At what biaxial strain in the (0001) plane does the density of NbWMo (P3m1) reach 13.18 g/cm³, within 0.02 g/cm³? We answer this with calculations using PBEsol in Quantum ESPRESSO. Only the following settings are available for runs: -3, -2, -1 and 0 %.

A first calculation at 0 % yields 12.87 g/cm³.

Here stretching a crystal usually lowers its density. With the value so far too low, that places the next run at -1 %, and the result there is 12.99 g/cm³.

From a straight line through the last two points we estimate -2.6 %. The closest setting available is -3 %, giving 13.18 g/cm³.

Since this is within the tolerance, the search is finished after three runs.